The task was to find the biaxial strain in the (0001) plane at which the minimum direct gap of LaYBr3Cl3 (P-6) reached 3.351 eV, within 0.010 eV. This was determined with LDA calculations in CP2K. The geometries used were taken from prior relaxations with PBE. The available runs covered 0, +0.75, +1.5 and +2.25 %, and nothing in between or beyond.

The search started at +2.25 %, which gave 3.282 eV. The search started from an end setting, where the value was found to be too low. This left settings on one side only. +1.5 % followed and yielded 3.324 eV.

By linear estimate from the two latest runs, the target lay near +1.02 %. The next run used +0.75 % and gave 3.372 eV. No setting met the tolerance. The target of 3.351 eV lay between the results for the neighbouring settings +0.75 % and +1.5 %, but neither result was close enough. The closest was +0.75 %, with 3.372 eV. Linear interpolation between the two put the target at about +1.08 %.